**Which of the crystals that contain zinc has the wanted effective electron mass**

The task was to find a crystal with an effective electron mass of 0.397 mₑ, within 0.020 mₑ, among 14 crystals that contain zinc. Calculations used r2SCAN in GPAW, one crystal after another. The table shows the minimum direct gap of the candidates, as found in earlier calculations.

\begin{tabular}{lr}
\hline
candidate & minimum direct gap (eV) \\
\hline
Ca2ZnH6 (I4/mmm) & 2.621 \\
MgZnTeSe (P3m1) & 1.017 \\
Zn3HgSe4 (P-4m2) & 1.000 \\
ZnO (zinc blende) & 1.138 \\
ZnBe2Cl6 (C222) & 5.502 \\
NaZnCO3F (P-6m2) & 2.862 \\
Mg3Zn3Se5S (Cm) & 2.305 \\
MgZn3O4 (Cc) & 1.847 \\
ZnGe3O7 (C2) & 2.953 \\
MgZnCd2Te4 (Cm) & 1.624 \\
ZnGeO3 (R3c) & 2.353 \\
Zn5HgTe6 (P3m1) & 0.968 \\
ZnAg2GeS4 (I-42m) & 0.980 \\
ZnInAsSe (R3m) & 0.626 \\
\hline
\end{tabular}

Among crystals that contain zinc, a larger minimum direct gap had mostly gone with a larger effective electron mass in earlier results. We used this to choose.

The search began with Zn5HgTe6, which gave 0.092 mₑ.

Too low. The next candidate needed a larger minimum direct gap. ZnGe3O7 had 2.953 eV and gave 0.280 mₑ.

The value fell short, so we moved to a larger minimum direct gap. ZnBe2Cl6, at 5.502 eV, gave 0.692 mₑ.

The target window for minimum direct gap was set at 2.953 eV to 5.502 eV. It followed from the earlier results and the rule that guided the search. No candidate left untried had a minimum direct gap inside it. The nearest value was ZnGe3O7's, 0.280 mₑ. The search ended there.